Using r2SCAN+D3(BJ)+SOC in the unnamed code, we search for the thickness of a film with (110) faces at which the band gap of GaAs (zinc blende) equals 1.34 eV, give or take 0.04 eV. The geometries used here come from an earlier relaxation with PBE. Calculations are available only at 4.1, 8.1, 12.2 and 16.3 Å, so the answer has to be one of these settings.

Starting at 16.3 Å, we find 1.01 eV. Starting from the end of the range gave a value that was too low. That leaves settings on one side only. With 12.2 Å the result is 1.17 eV. Moving in the same direction again, to 8.1 Å, gives 1.33 eV. That is close enough to 1.34 eV, and the search stops after three runs.